The search covers 13 crystals that contain nitrogen. Goal: a band gap of 3.4 eV, within 0.1 eV. Each candidate is run separately with HSE06@PBE in GPAW. These calculations used structures already relaxed with PBE.

Known in advance, the mean atomic mass of each candidate is listed below:

| candidate | structure | mean atomic mass (u) |
|---|---|---|
| GaAl3N4 | P-43m | 26 |
| Cs2Mg3SeN2 | P6/mmm | 56 |
| Y2AlInN4 | P-4m2 | 47 |
| Ga2InBN4 | Pm | 40 |
| Al3GaIn2P2N4 | P1 | 42 |
| Al5InN6 | R3 | 28 |
| MgGeSn2N4 | C2 | 49 |
| Zr3N4 | I-43d | 47 |
| GaAl3N4 | P6_3mc | 26 |
| Zr3Si3N8 | Imm2 | 34 |
| AlGaBN3 | C222_1 | 25 |
| Li6Br3N | C2/m | 30 |
| LaYN2 | R-3m | 64 |

Among crystals that contain nitrogen, those with a higher mean atomic mass mostly have a smaller band gap, according to earlier results. The choice follows that. The first candidate is MgGeSn2N4. Its band gap comes out as 1.5 eV. Below target, so Li6Br3N is chosen for its lower mean atomic mass of 30 u. It yields 3.4 eV. That matches 3.4 eV within the tolerance, so this is the crystal.